Among 10 crystals of space group Cc, a crystal with a band gap of 4.573 eV, within 0.200 eV, was sought. Candidates were calculated one after another using GLLB-SC in GPAW 26.7.0. All structures used here had been relaxed beforehand with r2SCAN. The candidates and their known mean atomic mass were as follows.

```
candidate  mean atomic mass (u)
Si5GeN8                      23
Ga2TeSeS                     76
ZnInSiN3                     42
AlGaS3                       39
AlGa2N3                      35
Ca2MgTe3                     81
TiGeN2O                      33
AlIn2N3                      50
AlB2N3                       15
ZnSiAsP                      50
```

Among crystals of space group Cc, a higher mean atomic mass had mostly gone with a smaller band gap in earlier results, and the choice was guided by this.

1. The search began with AlGa2N3, whose band gap came out as 4.050 eV.
2. The result was below the target, so the next candidate had a lower mean atomic mass. This was TiGeN2O (33 u), which gave 4.438 eV.

This crystal was within the tolerance of the target, and the search ended after two runs.